## Step by step: reaching a chosen longitudinal speed of sound in PbSe (rock salt) by changing the share of Se replaced by S

Using PBEsol in CP2K, we calculate the longitudinal speed of sound of PbSe (rock salt) at several settings of the share of Se replaced by S, looking for the one that gives 3.332 km/s within 0.020 km/s. Runs are available at 0, 50, 75 and 100 % and at no other settings.

The first run, at 100 %, gives 3.646 km/s. The value from the first run, made at the end of the range, is too high. The remaining settings all lie on one side, so 75 % comes next. It yields 3.556 km/s.

From a linear estimate through the last two runs we get about 13 %, so we run at the nearest available setting, 0 %. It gives 3.331 km/s. This result is close enough to the target, so the search stops after three runs.